Using PBEsol in VASP, we look for the biaxial strain in the (001) plane at which TaNO (C2/m) reaches a strain normal to the plane of -0.86 %, allowing a deviation of 0.10 %. We cannot choose the setting freely, because runs are possible only at -1.6, -0.8, +0.8 and +1.6 %.

A first calculation at -1.6 % yields 1.06 %. Our current result is too high. We know from physics that a crystal that is stretched in a plane usually gets thinner across it. This points to +0.8 % as the next setting, and the calculation gives -0.46 %.

From a straight line through the two latest points, the target should lie near +1.43 %. The closest setting available, +1.6 %, yields -0.87 %. Since this lies within the tolerance, no further runs are needed. In total the search took three runs.